Screening of crystals that contain hafnium for a target formation energy

The task is to find which of 13 crystals that contain hafnium has a formation energy of -1.3824 eV/atom, within 0.1000 eV/atom. Single-candidate runs with r2SCAN in VASP are used. Values of the mean nearest-neighbour distance from earlier calculations are given for each candidate in the table below.

```
candidate     structure  mean nearest-neighbour distance (Å)
LaHfNO2      I2_12_12_1                                2.169
HfSnPbC            P3m1                                2.458
HfSiO4           P2_1/c                                1.823
ZrHfTiSiSe8         I-4                                2.443
HfTa2MoC4          Pmm2                                2.219
Hf7TaSi8           Pmmm                                2.677
Hf2Ag            I4/mmm                                2.997
Zr4HfN5            Immm                                2.272
HfTi2RuN4          P4mm                                2.084
Hf5C4N             R-3m                                2.279
Zr2Hf4CN5            Cm                                2.248
HfTaVC2             R3m                                2.160
Hf2CS          P6_3/mmc                                2.377
```

Trend for crystals that contain hafnium from earlier results: larger mean nearest-neighbour distance, mostly higher formation energy. The search follows this trend.

First, HfTaVC2 is calculated, giving -0.6982 eV/atom.

Too high. Moving to a smaller mean nearest-neighbour distance, HfTi2RuN4 (2.084 Å) is calculated next and gives -1.3709 eV/atom.

This is within the tolerance of the target, so this crystal is the one sought.